## Which biaxial strain in the (0001) plane gives HgTe (P3_221) the minimum direct gap we want

Take HgTe (P3_221). Which biaxial strain in the (0001) plane gives it a minimum direct gap of 1.27 eV, to within 0.01 eV? We'll find out by running HSE06 in VASP. The geometries here were relaxed with PBE first. These calculations used them as they were. We can't pick any setting we like. We can run at -0.5, 0, +0.5 and +1 %, and only there.

First run: 0 %. Result: 1.29 eV. The value is too high. To see which way it moves, we need a second run. At -0.5 % it's 1.27 eV. This one is within the tolerance. So we are finished. It took two runs.